Finding the strain along [010] under uniaxial stress that gives BaTiO3 (Amm2) a chosen band gap

Using PBE in FLEUR, I searched for the strain along [010] under uniaxial stress at which BaTiO3 (Amm2) has a band gap of 2.50 eV, with a tolerance of 0.01 eV. In practice, runs were possible at the following settings and no others: 0, +1, +2 and +3 %.

The search began with a run at 0 %, giving 2.38 eV.

The first run used the setting at one end of the available range, and the value it gave was too low. This meant that only the settings on one side of it were left to try, so the next run used +2 %, which gave 2.50 eV. The result is within the tolerance of the target, so the search finished after two runs.